# Picking out one of the films that contain silicon by its work function

Among 11 films that contain silicon, we look for one with a work function of 4.30 eV, within 0.05 eV. We calculate candidates one by one with PBE in VASP 6.6.1.

The next table collects the mean nearest-neighbour distance for each candidate, as found in earlier calculations.

| candidate | crystal structure | film | mean nearest-neighbour distance (Å) |
|---|---|---|---|
| CoIrSiGe(100) | P2_1 | 9.3 Å | 2.33 |
| CoNiSi2(100) | Pmn2_1 | 4.8 Å | 2.24 |
| ZrSi2(001) | – | 9 Å, Zr at the surface | 2.54 |
| CaMnSi(100) | P4/nmm | 7.9 Å | 2.54 |
| NiPdSi2(010) | – | 11 Å, Si at the surface | 2.34 |
| PdPtSi2(010) | P2_1/m | 7.2 Å | 2.40 |
| NiMoSi(110) | half-Heusler | 7.9 Å | 2.38 |
| ScNbSi4(010) | Amm2 | 7.3 Å | 2.52 |
| TiPtSi2(100) | Pmn2_1 | 6.1 Å | 2.51 |
| HfTiSi4(001) | – | 9 Å, Hf at the surface | 2.58 |
| NiSi(001) | Pnma | 5.6 Å | 2.25 |

The choice follows a trend seen in earlier results for films that contain silicon. Those with a larger mean nearest-neighbour distance mostly have a smaller work function.

The first candidate is NiPdSi2(010). It gives 4.69 eV. Too high. A larger mean nearest-neighbour distance should help, so we try PdPtSi2(010) (2.40 Å) and get 4.78 eV. PdPtSi2(010) goes the wrong way. The rule of thumb fails here, and other factors besides the mean nearest-neighbour distance matter. We need a lower value, so we choose ScNbSi4(010), with a larger mean nearest-neighbour distance of 2.52 Å. Its result is 4.47 eV. The value is too high. Next comes HfTiSi4(001), whose mean nearest-neighbour distance of 2.58 Å is larger, and it gives 3.61 eV. The result falls short, so we pick ZrSi2(001), whose mean nearest-neighbour distance is smaller at 2.54 Å. We obtain 4.30 eV. With this crystal the search is complete after five runs, since it is the one we are looking for.